The question is which of 10 crystals of space group I4/mmm has an elastic constant C13 of 120.6 GPa, within 4.0 GPa. The elastic constant C13 is calculated for one candidate at a time with LDA in SIESTA 5.4.2. For reference, mean nearest-neighbour distance is listed below for all candidates, taken from calculations made earlier.

```
candidate   mean nearest-neighbour distance (Å)
SnPb2TeSe2                                 3.03
Li3BrCl2                                   2.48
Sn                                         3.25
TiH2                                       1.88
Ba4Sb2O                                    2.95
Ga                                         2.88
Ba4Bi2O                                    2.98
TaAl3                                      2.68
ZrH2                                       2.06
In                                         3.25
```

Among crystals of space group I4/mmm, a larger mean nearest-neighbour distance has mostly been found together with a lower elastic constant C13 in earlier results. The choice of the next candidate was guided by this.

Sn is calculated first, and its elastic constant C13 comes out as 53.3 GPa. The result is below the target. TaAl3, whose mean nearest-neighbour distance is smaller (2.68 Å), is calculated next, and 60.1 GPa is obtained. Too low a value is found, so the search moves to a smaller mean nearest-neighbour distance. For ZrH2, with 2.06 Å, 121.7 GPa is obtained. This crystal is therefore the one that was sought, and the search ends after three runs.